We now ask which of 11 crystals of space group P3m1 that contain selenium has a band gap of 1.523 eV, within 0.040 eV, calculating the band gap for one candidate at a time with PBE0@PBE in GPAW. All crystal structures had first been relaxed with r2SCAN, and the calculations were then carried out on those structures.

To steer the search we use the mean atomic mass, which is already known for every candidate, as shown in the table below.

```
candidate,mean atomic mass (u)
Zn5Hg3SeS7,77.00
Zn2CdSe3,80.01
Zn3Cd3Te5Se,104.20
Li4SeS3,25.36
Cd3TeSe2,103.80
MgSnTeSe,87.40
Cd2TeSe,107.85
Zn3Pb3Te5Se,127.89
Mg3Cd3Te5Se,93.93
Li4Se3S,37.09
Cd5Hg3SeS7,91.70
```

Our choice is guided by earlier results for crystals of space group P3m1 that contain selenium, in which a higher mean atomic mass mostly went along with a smaller band gap.

We start with Li4SeS3, whose band gap comes out as 2.392 eV.

Since the result is too high, Cd5Hg3SeS7 comes next. Its mean atomic mass of 91.70 u is higher. The calculation gives 1.596 eV.

A straight line through the last two results puts the target at a mean atomic mass of about 97.78 u. Of the crystals left, Mg3Cd3Te5Se comes nearest, with 93.93 u, and it gives 2.120 eV.

Contrary to the rule of thumb, Mg3Cd3Te5Se took us further from the target, which shows that the mean atomic mass does not decide everything. The search goes on. As the last result is too high, we pick Zn3Pb3Te5Se, whose mean atomic mass of 127.89 u is higher, and find 1.214 eV.

A linear estimate from the last two results places the target near a mean atomic mass of 116.31 u. Among those left, Cd2TeSe comes closest with 107.85 u, and the calculation gives 1.544 eV.

The result lies close enough to the target of 1.523 eV, and this crystal is therefore the one sought.